For CsCaCl3 (cubic perovskite), the biaxial strain in the (110) plane is varied until the minimum direct gap equals 8.32 eV within 0.02 eV. Each run uses G0W0@PBE in ABINIT. All calculations start from structures relaxed earlier with PBE. The settings at which a run can be performed are -3, -1.5, 0, +1.5 and +3 %, and no intermediate values are available.

Run 1 is made at 0 %. Result: 8.00 eV. Too low. A second run at −3 % is needed to see which way the value moves. It gives 8.31 eV. The value is within the tolerance. The search ends.